We seek the share of Pt replaced by Au at which the lattice parameter c of Pt2WMo (Pmm2) equals 4.9219 Å to within 0.0009 Å. The calculations use PBEsol as implemented in Quantum ESPRESSO. Runs are limited to 0, 6.25, 12.5 and 25 %, and no intermediate settings are available.

Starting at 6.25 %, we obtain 4.9242 Å.
The value exceeds the target. Since one run alone does not indicate the direction, we try 12.5 % next and obtain 4.9274 Å.
A straight line through the last two runs reaches the target at about 1.8 %. The nearest available setting is 0 %, which gives 4.9218 Å.
The deviation from the target is now within the tolerance. In all, three runs were made.